**Choosing among crystals that contain caesium by minimum direct gap**

We search 11 crystals that contain caesium for a minimum direct gap of 2.832 eV, with a tolerance of 0.200 eV, calculating one candidate at a time with SCAN in VASP.

For each candidate the formation energy is known from earlier work, and the values are shown below.

| candidate | formation energy (eV/atom) |
|---|---|
| CsLiSe (P4/nmm) | -1.3718 |
| CsLi2Sb (Heusler) | -0.3980 |
| Cs3RbF4 (Im-3m) | -2.8077 |
| CsMgF3 (cubic perovskite) | -3.4938 |
| CsMo2BiO8 (P-3m1) | -2.0444 |
| Cs3RbBr4 (Im-3m) | -2.0949 |
| CsClO3 (R3m) | -0.9036 |
| CsPbF3 (cubic perovskite) | -2.7247 |
| CsCaBr3 (cubic perovskite) | -2.3578 |
| CsZnF3 (cubic perovskite) | -2.7513 |
| CsHgF3 (cubic perovskite) | -2.1687 |

For crystals that contain caesium, previous calculations suggest that as the formation energy rises, the minimum direct gap tends to fall. We choose the next candidate on that basis. The search begins with CsMo2BiO8, for which the result is 3.887 eV. Since the value is too high, we try CsLiSe, whose formation energy is higher at -1.3718 eV/atom. The result is 2.797 eV. The target of 2.832 eV is met within the tolerance, so this is the crystal we wanted.